The aim is to find, among 8 crystals of space group P3m1, a crystal with a band gap of 1.9 eV, to within 0.1 eV. Each candidate is calculated in turn with r2SCAN in the unnamed plane-wave code. Known volumes per atom from earlier calculations, one per candidate:

```
candidate  volume per atom (Å³)
YAl3N4                     12.1
Al2InN3                    12.1
YIn3N4                     16.2
YGa3N4                     12.9
GaAl3N4                    10.7
Al2GaP3                    20.5
TiTeSe                     26.0
PtTeSe                     23.6
```

For crystals of space group P3m1, earlier results show volume per atom and band gap mostly moving in opposite directions: a larger volume per atom usually means a smaller band gap. I pick candidates accordingly.

1. The search begins with YIn3N4, with a band gap of 0.7 eV.
2. The result is below the target. Next is GaAl3N4, whose volume per atom is smaller at 10.7 Å³. It gives 3.9 eV.
3. From a straight line through the two latest results, the target lies near a volume per atom of 14.1 Å³. YGa3N4, with 12.9 Å³, is closest and gives 2.0 eV.

This crystal fits the requirement. Search complete.